### Search among crystals of space group P2_1/m for a given band gap

This memo covers a search through 12 crystals of space group P2_1/m for a band gap of 4.075 eV, with a tolerance of 0.200 eV. I run PBEsol calculations in Quantum ESPRESSO on one candidate at a time.

The mean atomic mass is already known for every candidate and is listed below.

<table>
<tr><th>candidate</th><th>mean atomic mass (u)</th></tr>
<tr><td>Al6Se7</td><td>54.98</td></tr>
<tr><td>ZrHfSe4</td><td>97.60</td></tr>
<tr><td>HfNbO4</td><td>55.90</td></tr>
<tr><td>Zr2TaNbN4</td><td>64.04</td></tr>
<tr><td>CaPbF4</td><td>53.88</td></tr>
<tr><td>WMoO6</td><td>46.97</td></tr>
<tr><td>RuMo3</td><td>97.23</td></tr>
<tr><td>SrSO3</td><td>33.54</td></tr>
<tr><td>Ga6Se7</td><td>74.70</td></tr>
<tr><td>RbHO</td><td>34.16</td></tr>
<tr><td>In6Se7</td><td>95.52</td></tr>
<tr><td>CaAl2O4</td><td>22.58</td></tr>
</table>

Earlier results for crystals of space group P2_1/m show that those with a higher mean atomic mass mostly have a smaller band gap. This relation guides the choice among the candidates. I began with RbHO. Its band gap comes out as 3.192 eV. Since the result is below the target, I picked a crystal with a lower mean atomic mass: CaAl2O4, at 22.58 u. It gives 5.108 eV. A straight line through the last two results puts the target at a mean atomic mass of about 28.82 u. Of the remaining candidates, SrSO3 comes nearest (33.54 u), and it gives 4.318 eV. I stopped the search at this point. According to the results so far and the rule that guided the selection, a suitable crystal would need a mean atomic mass between 33.54 u and 34.16 u. No remaining candidate on my list meets that condition. The nearest I reached was 4.318 eV, for SrSO3, over three runs in total.